We want to know at which biaxial strain in the (0001) plane the strain normal to the plane of NaLiS2 (P6_3/mmc) comes to -1.49 %, give or take 0.20 %. The calculations were done with WC in SIESTA. I should say that runs are possible at -3, -1.5, +1.5 and +3 % and at nothing in between.

At -3 %, the first calculation gave 1.59 %.

Up to now the value is too high. It is known that a crystal that is stretched in a plane usually gets thinner across it. Following that, the search moves on to -1.5 %, where the result is 0.77 %.

Drawing a straight line through the last two results puts the target at roughly +2.6 %. The closest setting I could use was +3 %, and it gave -1.44 %.

That meets the target within the tolerance, so there was no need to go further. In all, the search used three runs.